This report covers a search among 11 crystals that contain palladium for a volume per atom of 18.1 Å³ within 0.3 Å³. Each candidate is calculated separately with PBEsol in VASP.

The table below gives the mean atomic mass of every candidate, known in advance.

| candidate | structure | mean atomic mass (u) |
|---|---|---|
| AuPd3 | Cu3Au type | 129.1 |
| AuPd2 | Cmcm | 136.6 |
| CoNi2PdB4 | Pm | 40.7 |
| Ti2PdWSi4 | Pm | 62.3 |
| Pd3As2Se2 | C2/m | 89.6 |
| Fe2Co3Ni3Pd | P31m | 63.4 |
| HfPd2 | I4/mmm | 130.4 |
| V6FePd | Pm-3 | 58.5 |
| Zn4PdPt3 | Pmm2 | 119.1 |
| InAuPd2 | P-3m1 | 131.2 |
| K2PdBr4 | P4/mmm | 72.0 |

In earlier results for crystals that contain palladium, mean atomic masses and volumes per atom mostly moved in the same direction: a higher mean atomic mass, a larger volume per atom. This trend guides the selection here.

1. The search begins with CoNi2PdB4, for which the result is 8.4 Å³.
2. The value falls short of the target. Next is Pd3As2Se2, which has a higher mean atomic mass (89.6 u). Result: 18.2 Å³.

The search ends here with this crystal. Total: two runs.